Question: at which biaxial strain in the (001) plane does the density of Ba2CaB2O6 (C2/m) reach 4.83 g/cm³, within 0.01 g/cm³? The answer is obtained from PBEsol calculations in GPAW 26.7.0. Calculations are available only at -3, -2, -1 and 0 %.

Starting at 0 %, the value obtained is 4.78 g/cm³. The result is too low. The next setting, −2 %, was taken on the side indicated by the fact that stretching a crystal usually lowers its density. It gave 4.87 g/cm³. A straight line through the last two runs reaches the target at about −1.1 %. The nearest available setting is −1 %, which gives 4.83 g/cm³. This meets the target within the tolerance. No further runs were made.

Runs are tabulated below in the sequence in which they were performed.

| strain (%) | density (g/cm³) |
|---|---|
| 0 | 4.78 |
| −2 | 4.87 |
| −1 | 4.83 |